The aim is to find the share of B replaced by Al at which BN (P-6m2) has a volume per atom of 12.9 Å³ within 0.1 Å³, using rVV10 calculations in the unnamed plane-wave code. Runs are available only at 0, 16.7, 50, 83.3 and 100 %.

We begin at 83.3 % and obtain 12.6 Å³. This is too low, and one run does not show which way to go, so a second run is made at 100 %. It gives 12.9 Å³. The value falls inside the tolerance, and the search ends here.